The task is to find, among 15 crystals of space group Pm-3 that contain platinum, a crystal whose density is 8.8 g/cm³ within 0.3 g/cm³. I run PBE in VASP 6.6.1 for one candidate after another.

I list the known mean atomic mass for each candidate here.

```
candidate  mean atomic mass (u)
SrMgPt6O8                 88.15
V6PtSi                    66.10
AlPtW6                   165.64
CaPt6PbO8                 96.61
AlPtMo6                   99.72
MgPt6PbO8                 95.62
MgZnPt6O8                 86.76
V6FePt                    69.57
PtIrMo6                  120.38
Nb6AlPt                   97.44
SrCaPt6O8                 89.14
Nb6AuPt                  118.69
CaMgPt6O8                 85.18
Ta6AlPt                  163.47
BaMgPt6O8                 91.26
```

I choose the candidates using a trend from earlier results: among crystals of space group Pm-3 that contain platinum, the density is mostly higher where the mean atomic mass is higher. I begin the search with MgPt6PbO8 and obtain 12.7 g/cm³. I need a lower value, so I go to a crystal with a lower mean atomic mass. For V6PtSi, with 66.10 u, I get 8.1 g/cm³. A straight line through the last two results puts the target at a mean atomic mass of about 70.59 u. Of the candidates left, V6FePt comes nearest (69.57 u), and it gives 8.7 g/cm³. With this result I have found the crystal I was looking for.